The target is an effective electron mass of 0.551 mₑ, within 0.020 mₑ. There are 14 crystals that contain germanium to choose from. Candidates are calculated one by one, using PBE in CP2K 2026.2. A separate method was used for the structures. They were relaxed with r2SCAN first. The table below shows the band gap for each candidate. These values come from earlier calculations.

| candidate | structure | band gap (eV) |
|---|---|---|
| Zr2Hf4SiGeO16 | P-4m2 | 3.9 |
| Si6GeSnO16 | C2 | 4.2 |
| Zr2SiGeO8 | Imm2 | 2.4 |
| Y2SiGeO7 | Cm | 4.6 |
| Si2GeSnO8 | P3m1 | 3.0 |
| GeO2 | Pccn | 3.3 |
| Zr3GeO8 | Pmmm | 1.3 |
| Zn2SiGeN4 | P2_1 | 2.8 |
| Sc2HfGeO7 | Cm | 4.4 |
| ZrGe2O6 | C222 | 4.2 |
| ZrGeO4 | Pmmn | 1.1 |
| ZrSi2GeO8 | P3m1 | 4.1 |
| SiGe3O8 | P2 | 2.5 |
| SiGeSnO6 | Cc | 2.8 |

For crystals that contain germanium, earlier results link two properties. When the band gap is larger, the effective electron mass is mostly larger. The search follows this trend.

The search begins with Zr3GeO8. The effective electron mass is 0.355 mₑ. Too low. The next candidate needs a larger band gap. That is Zr2SiGeO8, at 2.4 eV. Its result is 0.488 mₑ. That is too low. So the next crystal should have a larger band gap. The choice is SiGe3O8, with a band gap of 2.5 eV. It gives 0.271 mₑ. Against the rule of thumb, SiGe3O8 moved the result away from the target. The band gap is not the only factor. The search continues. Since the result is too low, a larger band gap is required. The candidate Si2GeSnO8 (3.0 eV) gives 0.564 mₑ. Si2GeSnO8 gives 0.564 mₑ. This meets the target of 0.551 mₑ. The search took four runs.